# A target shear modulus among crystals that contain tantalum

The aim is a shear modulus of 64.1 GPa (within 2.0 GPa) among 10 crystals that contain tantalum. PET-OMat-S calculations in UPET 0.3.1 treat one candidate at a time.

From earlier calculations, the formation energy of every candidate is already known and is given in the following table.

```
candidate    structure  formation energy (eV/atom)
TaNbRu2         P4/mmm                     −0.2642
Ta3As5            Pmmm                     −0.0545
Ta3Co2NiSi3       P3m1                     −0.3224
TaNbW2            C2/m                     −0.0447
ZrHfTaN3          P3m1                     −1.5291
Ta3Fe            Fm-3m                      0.0219
TaSi3Ge2C2          Pm                      0.1184
Hf2Ta3N5          R-3m                     −1.2732
TaMoN2             P-6                     −0.8109
TaCo3Ni3Mo          Pm                     −0.1757
```

Among crystals that contain tantalum, a higher formation energy has mostly gone with a lower shear modulus in earlier results. The choice of candidates follows this trend. We begin with ZrHfTaN3, obtaining 116.1 GPa. A higher formation energy is needed, and Ta3Co2NiSi3 (−0.3224 eV/atom) is calculated next, returning 63.3 GPa. The result matches the target of 64.1 GPa, so this crystal is the one sought.